Screening crystals of space group I-4 by effective hole mass

Which of 12 crystals of space group I-4 has an effective hole mass of 2.80 mₑ, within 0.10 mₑ? The effective hole mass is calculated with PBE in CP2K 2026.2, one candidate at a time. All calculations start from structures that had been relaxed with PBEsol. Table: band gap for each candidate, taken from earlier calculations.

```
candidate,band gap (eV)
MgZnCd2Te4,1.3
HfC5N8,1.1
BaSrWMoO8,4.1
BPSe4,1.0
HfSiSn2O8,2.3
NaLiIn2Se4,1.6
BPS4,2.2
BaTiSnPbO6,2.9
LiIn2AuSe4,0.3
AlGa4P5,1.6
AlCuSn2P4,0.7
LiZnPO4,4.3
```

Earlier results hold a useful trend for crystals of space group I-4. Their effective hole masses mostly rise with their band gaps, so a larger band gap points to a larger effective hole mass, and this guides the choice. Starting with AlGa4P5, the effective hole mass comes out as 0.24 mₑ. This is too low, so the next candidate has a larger band gap: LiZnPO4, at 4.3 eV. It gives 2.77 mₑ. This crystal is the one sought, and the search ends.